We screen 12 crystals that contain silicon for an effective electron mass of 0.24 mₑ, allowing 0.02 mₑ, with sequential PW91 calculations in VASP 6.6.1. The crystal structures come from a prior relaxation with PBEsol. The table below gives the band gap of every candidate from earlier calculations.

| candidate | structure | band gap (eV) |
|---|---|---|
| Si2CO6 | C222 | 6.0 |
| Sr2Ca2SiGe | Pmn2_1 | 0.4 |
| Si9Ge2PbC12 | P3m1 | 1.6 |
| Si9GePb2C12 | P3m1 | 1.9 |
| ZrSiO4 | P2_1 | 2.5 |
| Mg4Si3GeSe12 | R3 | 0.3 |
| ZrSi3Ge2N8 | Pm | 2.5 |
| MgZnSi2O6 | R3 | 4.7 |
| SnSiO4 | C2/m | 2.7 |
| Y2HfSiO7 | Cm | 4.8 |
| SiSnPb2O6 | R-3 | 1.5 |
| Ti2Pt2SiGe | R3m | 0.9 |

We select candidates using earlier results for crystals that contain silicon, in which a larger band gap mostly accompanies a larger effective electron mass.

The search begins with Si9GePb2C12, which yields 0.66 mₑ. The result lies above the target, which points to Mg4Si3GeSe12 with its smaller band gap of 0.3 eV. It yields 0.18 mₑ. From a straight line through the two most recent results, the target corresponds to a band gap of about 0.5 eV. The closest remaining crystal is Sr2Ca2SiGe (0.4 eV), with a result of 0.20 mₑ. Since the result is too low, the next candidate has a larger band gap. Ti2Pt2SiGe (0.9 eV) gives 0.54 mₑ. The search ends here without a match. Taken together with the rule that guides the search, the results so far place the wanted crystal at a band gap between 0.4 eV and 0.9 eV, yet none of the untried candidates lies in that range. The closest result is that of Sr2Ca2SiGe, with 0.20 mₑ.